Which of the crystals of space group R3m that contain oxygen had the wanted elastic constant C13

We looked among 14 crystals of space group R3m that contain oxygen for one whose elastic constant C13 came to 101.50 GPa, within 2.00 GPa, calculating one candidate after another with rigid-ion Morse in LAMMPS 22 Jul 2025. Below are the candidates together with their mean nearest-neighbour distance, as found in earlier calculations.

```
candidate  mean nearest-neighbour distance (Å)
CaMgFe4O8                               1.9629
Sc2ZnO4                                 2.0218
Mg2Zn5O7                                1.9651
CaZnFe4O8                               1.9574
MgSc2O4                                 2.0349
Mg2Zn3O5                                1.9664
MgZnO2                                  1.9681
Mg3Zn4O7                                1.9677
MgCoO2                                  1.9847
MgZn6O7                                 1.9640
MgZn4O5                                 1.9643
Mg3Al2O6                                1.9184
MgCo4O5                                 1.9833
MgZn3GeO6                               1.9423
```

This rule held for crystals of space group R3m that contain oxygen in earlier results: those with a larger mean nearest-neighbour distance mostly had a lower elastic constant C13. It shaped the order of the search. The search began with MgZnO2, which gave 93.14 GPa. That was too low, so the next candidate had a smaller mean nearest-neighbour distance: CaZnFe4O8, with 1.9574 Å. It gave 130.17 GPa. Joining the last two results with a straight line suggested a mean nearest-neighbour distance near 1.9657 Å. Mg2Zn5O7, at 1.9651 Å, was the nearest remaining choice and gave 98.14 GPa. According to a linear estimate, the target corresponded to a mean nearest-neighbour distance of about 1.9643 Å. The best match left was MgZn4O5, at 1.9643 Å, giving 100.37 GPa. This was the crystal in question, since its value lay within the tolerance of the target.